Fe3Pt (Cu3Au type): strain along [110] under uniaxial stress required for a target Fermi velocity

Aim: find the strain along [110] under uniaxial stress at which Fe3Pt (Cu3Au type) has a Fermi velocity of 4.0 ×10⁵ m/s, within 0.1 ×10⁵ m/s. Calculations with r2SCAN in VASP 6.6.1. Runs can be set up at 0, +1.5, +3 and +4.5 %. Intermediate settings are not possible.

The first calculation, at +3 %, yields 4.3 ×10⁵ m/s. With the value too high and only one run so far, the next run is at 0 %. It gives 3.1 ×10⁵ m/s. Since the target falls between the results at 0 % and +3 %, the next run is at +1.5 %. It gives 4.0 ×10⁵ m/s. The target was 4.0 ×10⁵ m/s, and this result is within tolerance. Done.

Runs, in chronological order:

```
strain (%)  mean Fermi velocity (×10⁵ m/s)
3                                      4.3
0                                      3.1
1.5                                    4.0
```